Among 10 films with (100) faces that contain oxygen, the search looks for one whose electron affinity comes to 2.853 eV, give or take 0.200 eV, calculating candidates one by one with PBEsol in SIESTA 5.4.2.

Each candidate's mean nearest-neighbour distance has been calculated before, and those values are collected below.

```json
[
  {"candidate": "Zr2Hf3O10(100)", "crystal structure": "–", "film": "9 Å, Zr at the surface", "mean nearest-neighbour distance (Å)": 2.0599},
  {"candidate": "SiO2(100)", "crystal structure": "rutile", "film": "8.5 Å", "mean nearest-neighbour distance (Å)": 1.7433},
  {"candidate": "GeSnO4(100)", "crystal structure": "–", "film": "10 Å, O at the surface", "mean nearest-neighbour distance (Å)": 1.9250},
  {"candidate": "KIO3(100)", "crystal structure": "P2_1/m", "film": "8.3 Å", "mean nearest-neighbour distance (Å)": 2.0418},
  {"candidate": "TiSiO4(100)", "crystal structure": "Cmmm", "film": "12.6 Å", "mean nearest-neighbour distance (Å)": 1.7858},
  {"candidate": "HfO2(100)", "crystal structure": "I4_1/amd", "film": "4.0 Å", "mean nearest-neighbour distance (Å)": 1.9649},
  {"candidate": "Hf2Ti2SeO7(100)", "crystal structure": "–", "film": "12 Å, Se at the surface", "mean nearest-neighbour distance (Å)": 1.9572},
  {"candidate": "HfTiO4(100)", "crystal structure": "–", "film": "12 Å, O at the surface", "mean nearest-neighbour distance (Å)": 1.8969},
  {"candidate": "SnO2(100)", "crystal structure": "Pbcn", "film": "7.2 Å", "mean nearest-neighbour distance (Å)": 2.0358},
  {"candidate": "YClO(100)", "crystal structure": "P4/nmm", "film": "3.9 Å", "mean nearest-neighbour distance (Å)": 2.3707}
]
```

Among films with (100) faces that contain oxygen, the mean nearest-neighbour distance and the electron affinity tend to move in opposite directions in earlier results, so a larger mean nearest-neighbour distance points to a smaller electron affinity. This helps decide where to look.

The first candidate is SiO2(100), and its electron affinity comes out at 4.136 eV. That is too high, so the next candidate should have a larger mean nearest-neighbour distance: TiSiO4(100), with 1.7858 Å. It gives 6.434 eV. The result for TiSiO4(100) moved away from the target, against the rule of thumb, so the mean nearest-neighbour distance is evidently not all that counts. The search goes on. Being too high, the result points towards a larger mean nearest-neighbour distance, so Zr2Hf3O10(100) is tried next. Its mean nearest-neighbour distance is 2.0599 Å, and it yields 1.934 eV. On a linear estimate from the last two results, the target lies at a mean nearest-neighbour distance near 2.0039 Å. SnO2(100), with 2.0358 Å, is the closest of the remaining crystals and gives 6.689 eV. The value lies above the target. A larger mean nearest-neighbour distance is needed, and KIO3(100), with 2.0418 Å, gives 2.909 eV. The result sits close enough to the target to settle the matter, and the search ends with this crystal after five runs.